Among 10 crystals with the rutile structure, we looked for a minimum direct gap of 3.620 eV to within 0.200 eV, calculating one candidate at a time with PBE0@PBE in GPAW. The crystal structures had been relaxed with PBEsol before these calculations. Each candidate's mean atomic mass was available before the search:

| candidate | mean atomic mass (u) |
|---|---|
| SiO2 | 20.0 |
| SnF2 | 52.2 |
| CdF2 | 50.1 |
| PbBr2 | 122.3 |
| HfO2 | 70.2 |
| ZnF2 | 34.5 |
| PbCl2 | 92.7 |
| GeO2 | 34.9 |
| PbI2 | 153.7 |
| MgF2 | 20.8 |

We used a trend from earlier results for crystals with the rutile structure: those with a higher mean atomic mass mostly have a smaller minimum direct gap. First calculated was CdF2, with a minimum direct gap of 5.653 eV. Too high. The next candidate, PbCl2, had a higher mean atomic mass of 92.7 u and came out at 4.623 eV. Joining the last two results by a straight line gave a mean atomic mass of about 134.2 u. We took PbBr2, the nearest remaining candidate at 122.3 u, and got 4.041 eV. Following a straight line through the last two points, we aimed for a mean atomic mass of about 143.7 u. The nearest remaining crystal, PbI2 at 153.7 u, gave 3.522 eV. It was within the tolerance, so this crystal was the one sought and the search stopped.